Finding a suitable electron–phonon coupling constant among crystals that contain hydrogen

The task is to find which of 12 crystals that contain hydrogen has an electron–phonon coupling constant of 0.251, within 0.009. We shall calculate the electron–phonon coupling constant with PBEsol in the unnamed code, taking one candidate after another. From earlier calculations we already know the Drude plasma energy of each candidate:

```
candidate,structure,Drude plasma energy (eV)
VH2,fluorite,5.18
ZrH2,I4/mmm,3.73
NiH,rock salt,5.80
LaH2,fluorite,3.93
HfH2,I4/mmm,4.05
Na2PdH2,I4/mmm,2.51
LuH2,fluorite,5.13
TiH2,I4/mmm,3.18
Li2PdH2,I4/mmm,3.39
NbH2,fluorite,6.04
ZrH,P4_2/mmc,4.13
ScH2,fluorite,4.79
```

In earlier results for crystals that contain hydrogen, the Drude plasma energy and the electron–phonon coupling constant mostly rise together, with a higher Drude plasma energy going with a larger electron–phonon coupling constant. This tells us which candidate to pick. We start with NbH2, whose electron–phonon coupling constant comes out as 0.394. Too high. Following the rule of thumb, we move to a lower Drude plasma energy and try ZrH (4.13 eV), which gives 0.378. That is too high, so we pick a crystal with a lower Drude plasma energy: Na2PdH2, whose Drude plasma energy is 2.51 eV. It gives 0.136. Fitting a straight line to the last two results, we expect the target near a Drude plasma energy of 3.28 eV. We try TiH2, the nearest remaining candidate at 3.18 eV, and get 0.249. That falls within the tolerance, so the search among the crystals is complete.